Films that contain tantalum: screening by ionisation energy

This entry searches 10 films that contain tantalum for an ionisation energy of 5.56 eV within 0.08 eV. Each candidate is calculated in turn with PBE in GPAW 26.7.0. All crystal structures are those relaxed with PBEsol before the present runs.

The following values of band gap come from earlier calculations on the candidates.

| candidate | crystal structure | film | band gap (eV) |
|---|---|---|---|
| LiTaO3(11-20) | R3c | 10.3 Å | 3.484 |
| Ta2NbN5(001) | – | 10 Å, Nb at the surface | 1.220 |
| LaTaSi2O8(100) | I-4m2 | 3.4 Å | 1.853 |
| Ta2VN5(001) | – | 10 Å, V at the surface | 0.966 |
| TaInO4(001) | – | 8 Å, O at the surface | 2.648 |
| Ta3P3S2O13(100) | – | 10 Å, S at the surface | 1.309 |
| Ta2O5(010) | Cmmm | 6.5 Å | 1.739 |
| TaPO5(100) | – | 10 Å, O at the surface | 2.325 |
| TaAlO4(010) | Pbcn | 5.6 Å | 4.349 |
| Ta3P3Se2O13(100) | – | 10 Å, Se at the surface | 0.677 |

The candidates are films that contain tantalum. Earlier results for films that contain tantalum indicate that a larger band gap mostly comes with a higher ionisation energy, and this guides which candidate is tried. The search begins with LaTaSi2O8(100), whose ionisation energy comes out at 6.67 eV. Above target, so a smaller band gap is needed. Ta3P3Se2O13(100), at 0.677 eV, gives 5.34 eV. The last two results, joined by a straight line, point to a band gap of about 0.872 eV. Of the remaining crystals, Ta2VN5(001) (0.966 eV) is nearest, with 5.47 eV. Drawing a straight line through the last two results gives a band gap near 1.166 eV. Ta2NbN5(001), with 1.220 eV, is the closest left and gives 4.57 eV. The result for Ta2NbN5(001) moved away from the target, against the rule of thumb, so the band gap is not all that counts. The search continues. The next candidate, Ta2O5(010), has a larger band gap of 1.739 eV and gives 5.58 eV. With this result the crystal meets the target of 5.56 eV, after five runs in all.